Goal: a density of 10.415 g/cm³, within 0.300 g/cm³, among 12 crystals of space group C2/m. Method: PBEsol in the unnamed plane-wave code, applied to one candidate after another. Each candidate's mean atomic mass is known in advance, as follows:

| candidate | mean atomic mass (u) |
|---|---|
| Y4PIO4 | 57.75 |
| Sc3Al2N5 | 25.89 |
| CdPb5S6 | 111.73 |
| HfNb2N3 | 67.72 |
| Ni3Sn2Bi2 | 118.78 |
| Sc5InN6 | 35.30 |
| MgC2 | 16.11 |
| HfVSn2S8 | 60.28 |
| NbMoSi4 | 50.20 |
| LaYO3 | 55.16 |
| CuIr | 127.88 |
| NiPd | 82.56 |

For crystals of space group C2/m, mean atomic mass and density tend to rise together. A higher mean atomic mass mostly means a higher density. This trend steers the search.

1. We start with Y4PIO4. The result is 5.391 g/cm³.
2. Below the target, so we move to a higher mean atomic mass. CdPb5S6 (111.73 u) yields 7.511 g/cm³.
3. The result is too low. CuIr has a higher mean atomic mass, namely 127.88 u. It comes out at 15.725 g/cm³.
4. Drawing a straight line through the last two results gives about 117.44 u for the mean atomic mass. Of those left, Ni3Sn2Bi2 (118.78 u) is nearest: 10.424 g/cm³.

The target was 10.415 g/cm³. This crystal meets it, so the search stops here.